Screening crystals of space group Imm2 for a target formation energy

Which of 12 crystals of space group Imm2 has a formation energy of -0.66 eV/atom, within 0.04 eV/atom? To find out, the formation energy is calculated with SevenNet-0 in SevenNet 0.13.0, one candidate at a time. The mean atomic mass of every candidate is already known and listed below.

| candidate | mean atomic mass (u) |
|---|---|
| Ga5Sb2As3 | 81.69 |
| Ga3As2P | 65.00 |
| Al5Sb2As3 | 60.32 |
| IrRu3 | 123.86 |
| GaIn2As3 | 87.35 |
| CsRbPdIBr5 | 94.58 |
| In5Sb2As3 | 104.24 |
| TaNbP2 | 83.95 |
| GeSb2Te3S | 104.43 |
| Cd3Cu4O7 | 50.24 |
| TaMoC2 | 75.23 |
| MgSiO3 | 20.08 |

Earlier results for crystals of space group Imm2 show that those with a higher mean atomic mass mostly have a higher formation energy. This guides the choice of the next candidate.

First up is GaIn2As3, which gives -0.26 eV/atom.

Since the result is too high, the search turns to TaMoC2, whose mean atomic mass is lower at 75.23 u. Its result is -0.18 eV/atom.

The value for TaMoC2 moves the wrong way, showing that more than mean atomic mass matters. The search carries on. Since the result is too high, the search turns to Al5Sb2As3, whose mean atomic mass is lower at 60.32 u. Its result is -0.36 eV/atom.

The result is too high. Aiming lower, we pick a candidate with a lower mean atomic mass, namely Cd3Cu4O7 with 50.24 u, and obtain -0.69 eV/atom.

That matches the target of -0.66 eV/atom within the tolerance, so the search ends with this crystal.